At what biaxial strain in the (11-20) plane does BaSrO2 (R-3m) reach a mean nearest-neighbour distance of 2.60 Å, within 0.01 Å? Calculations with PBEsol in GPAW 26.7.0 can answer that, as follows. The set of settings is fixed at -3.6, -2.4, -1.2 and 0 %, and runs outside that set are not possible.

At 0 % the result is 2.64 Å. Here it helps to recall that stretching a crystal usually moves its atoms apart. The value is currently too high, so the next run uses -1.2 % and gives 2.60 Å. This result is close enough to 2.60 Å, and the search ends after two runs.